This study searches 12 point defects in crystals that contain aluminium for a substitution energy of 2.353 eV within 0.100 eV. Each candidate is evaluated in turn with PBE as implemented in VASP.

The table below gives the change in volume per atom of each candidate, taken from previous calculations.

| candidate | crystal structure | defect | change in volume (%) |
|---|---|---|---|
| NbAlWC | P-6m2 | N-doped, cell of 32 atoms | -0.318 |
| AlIn2As2P | P3m1 | Cd-doped, cell of 24 atoms | -0.321 |
| AlN | wurtzite | Si-doped, cell of 36 atoms | 4.943 |
| Zr4AlCdC2 | P-6m2 | Zn-doped, −0.75% biaxial strain in the (0001) plane, cell of 32 atoms | -0.111 |
| AlRu | CsCl type | Cu-doped, cell of 32 atoms | -0.146 |
| AlFeBi2O6 | R3 | Cd-doped, cell of 30 atoms | -4.693 |
| Al3Pd2 | P-3m1 | Zn-doped, cell of 30 atoms | 0.081 |
| MgZnAl4O8 | Cm | In-doped, cell of 28 atoms | 3.505 |
| GaAlSb2 | P-4m2 | Zn-doped, cell of 32 atoms | -0.363 |
| Al3Ga2InN6 | Cm | Si-doped, cell of 24 atoms | -0.885 |
| AlGa2PN2 | Cm | Zn-doped, cell of 24 atoms | -0.696 |
| AlGaPN | Pmm2 | Si-doped, cell of 32 atoms | 0.668 |

For point defects in crystals that contain aluminium, earlier data suggest that the substitution energy is mostly higher where the change in volume per atom is larger, which is used to direct the search.

The search starts with Zn-doped Zr4AlCdC2, yielding 0.675 eV.

The result is below the target, so Zn-doped Al3Pd2, with a larger change in volume per atom of 0.081 %, is calculated next and gives 0.630 eV.

Zn-doped Al3Pd2 does not follow the expected trend, as its result lies further from the target. Evidently the change in volume per atom is not decisive on its own, and further candidates are calculated. With the value too low, a larger change in volume per atom is sought, and Si-doped AlGaPN (0.668 %) is selected. It returns 2.291 eV.

This crystal therefore meets the criterion of 2.353 eV, and the search concludes after three runs.